### Status of the search among crystals that contain zinc for a wanted maximum zone-centre phonon frequency without LO shift

This search covers 12 crystals that contain zinc. The target is a maximum zone-centre phonon frequency without LO shift of 602.08 cm⁻¹, with a tolerance of 6.00 cm⁻¹, and I calculate the candidates singly with PET-OMAD-S+D3(BJ) in UPET 0.3.1. The following table lists the known mean atomic mass for each candidate.

| candidate | mean atomic mass (u) |
|---|---|
| ZnGeAs2 (I-42d) | 72.0 |
| MgZn2SeS2 (P3m1) | 49.7 |
| MgZnSe2 (P3m1) | 61.9 |
| Zn2SiGeSb4 (I-4) | 89.8 |
| Mg2ZnCdTe4 (P3m1) | 92.1 |
| Zn2SiGeAs4 (I-4) | 66.4 |
| Zn2Cd2TeS3 (P3m1) | 72.4 |
| Zn4PbS5 (R3m) | 62.9 |
| Zn5CdTe3Se3 (P3m1) | 88.3 |
| ZnCdSe2 (R3m) | 83.9 |
| Zn2NCl (P3m1) | 45.1 |
| ZnCdHgS3 (Imm2) | 79.1 |

Among crystals that contain zinc, earlier results show that a higher mean atomic mass mostly goes with a lower maximum zone-centre phonon frequency without LO shift. I let this guide which candidate to try.

The first calculation, for MgZn2SeS2, gives 370.69 cm⁻¹.

The value is too low. So the next pick is Zn2NCl, whose mean atomic mass is lower, at 45.1 u. It gives 606.21 cm⁻¹.

This crystal is the one that matches the target of 602.08 cm⁻¹, so the search is complete.